I search for the share of In replaced by Al at which the formation energy of MgIn2S4 (spinel) comes to -0.88 eV/atom, accepting a deviation of 0.02 eV/atom. Each run is an RPBE calculation in SIESTA. I can only carry out calculations at 0, 25, 50, 75 and 100 % and at no other setting.

My first calculation is at 50 %, and the result is -0.97 eV/atom. Since the result is too low and a single run shows no direction, I add a run at 75 %. It yields -1.06 eV/atom.

I draw a straight line through the last two results. It meets the target near 25 %, so I run at 25 %, the closest setting, and get -0.88 eV/atom. I am now within the tolerance of the target and stop after three runs.